### Volume per atom among crystals that contain silver

We search 11 crystals that contain silver for a volume per atom of 14.7 Å³, within 0.3 Å³. The calculations use PBE in the unnamed plane-wave code. One candidate is done at a time. The table gives the mean atomic mass, known for all candidates.

| candidate | structure | mean atomic mass (u) |
|---|---|---|
| LiAgF2 | I-42d | 38.20 |
| InAgHg2Se4 | Cm | 117.47 |
| NiAgO2 | Cmcm | 49.64 |
| In2CuAg4Pd | Pmm2 | 103.89 |
| Ag3Br2F | P-3m1 | 83.74 |
| GaCoAgSb | Pmn2_1 | 89.57 |
| Ga4Ag | Ccce | 77.35 |
| Cd2AgCCl | Imma | 76.03 |
| Ag2ReTcO8 | I-4 | 52.25 |
| Li2AgGe | R-3m | 48.59 |
| Na6AgAuO4 | Cmmm | 42.23 |

For crystals that contain silver, a higher mean atomic mass mostly goes with a larger volume per atom. We use this to pick the next candidate. The search begins with Cd2AgCCl, whose volume per atom is 19.0 Å³. Too high. Next comes a crystal with a lower mean atomic mass, Ag2ReTcO8 (52.25 u). Result: 14.8 Å³. This crystal matches the target 14.7 Å³. The search stops after two runs.